### Finding the biaxial strain in the (001) plane that gives Cu3Ag3Sn2 (Pm) the volume per atom we want

For Cu3Ag3Sn2 (Pm), we look for the biaxial strain in the (001) plane that brings the volume per atom to 15.84 Å³, within 0.01 Å³. Each run uses PET-OMAD-S in UPET. The settings we can actually compute are -3, -2, -1 and 0 %, and that is the full list.

Running first at 0 %, we get 16.01 Å³. Right now we are too high. Here the physics helps: stretching a crystal usually gives it more volume. That points us to −1 %, which gives 15.94 Å³. A straight line through the last two runs hits the target at about −2.4 %. The nearest setting we can use is −2 %, and it gives 15.87 Å³. Good direction, too short a step. We go further, to −3 %, and get 15.83 Å³. Close enough: the result sits within the tolerance, so the search ends here. We can interpolate between the runs to find where exactly 15.84 Å³ falls: at about −2.75 %.